This page tracks a search among 14 films that contain silicon. The goal is an electron affinity of 3.30 eV, give or take 0.08 eV. Candidates are calculated one by one with PW91 in GPAW 26.7.0. The crystal structures were relaxed beforehand with PBE.

Earlier calculations give the band gap of each candidate. The table below lists them.

| candidate | crystal structure | film | band gap (eV) |
|---|---|---|---|
| Si15P2N18(0001) | – | 7 Å, P at the surface | 1.465 |
| Cd2Si2BiAs3(11-20) | – | 8 Å, Bi at the surface | 0.233 |
| CdSiAs2(11-20) | – | 8 Å, As at the surface | 0.342 |
| Si3Ge4SnPbC(010) | Cm | 3.9 Å | 0.595 |
| TiSiO4(100) | Cmmm | 15.7 Å | 0.937 |
| Si15Sb2N18(0001) | – | 7 Å, Sb at the surface | 1.472 |
| Si5Sn(11-20) | P3m1 | 6.0 Å, H-capped | 1.493 |
| SiSn(11-20) | R-3m | 4.2 Å, H-capped | 1.815 |
| MgSiN2(010) | Pna2_1 | 16.2 Å | 3.019 |
| Si15As2N18(0001) | – | 7 Å, As at the surface | 1.146 |
| SiGeO4(110) | C222_1 | 15.2 Å | 4.116 |
| Cd2Si2SbAs3(11-20) | – | 8 Å, Sb at the surface | 0.244 |
| Cd2Si2As3P(11-20) | – | 8 Å, P at the surface | 0.392 |
| ZnSiP2(110) | I-42d | 5.7 Å | 0.349 |

In earlier results for films that contain silicon, candidates whose band gap is larger mostly have an electron affinity that is smaller. We rely on this when choosing.

1. We start with Si15P2N18(0001). The result is 4.37 eV.
2. Above target. The next choice is MgSiN2(010), with a larger band gap of 3.019 eV. Its result is 2.50 eV.
3. The value falls short. SiSn(11-20) has a smaller band gap, namely 1.815 eV. We calculate it and get 3.19 eV.
4. A straight line through the last two results puts the target at a band gap of about 1.623 eV. Of the remaining candidates, Si5Sn(11-20) comes nearest (1.493 eV). It gives 3.42 eV.

The band gap range left open by the search is 1.493 eV to 1.815 eV. This range follows from the results so far and the rule used to pick candidates. There are no untried candidates inside it. The search therefore ends here, after four runs. Of the crystals tried, SiSn(11-20) came closest with 3.19 eV.